The task: find the biaxial strain in the (100) plane at which TiCrMo2B4 (Amm2) has a density of 6.84 g/cm³, within 0.02 g/cm³. We calculate with PET-OMat-S in UPET. Runs are available at -2, -1, 0, +1 and +2 % and at no other setting, so the answer must be one of these.

We start with 0 % and obtain 7.03 g/cm³. The last value is too high, and stretching a crystal usually lowers its density. So we step to +2 %, where the calculation returns 6.83 g/cm³. That value lies close enough to the target, 6.84 g/cm³, and we stop after two runs.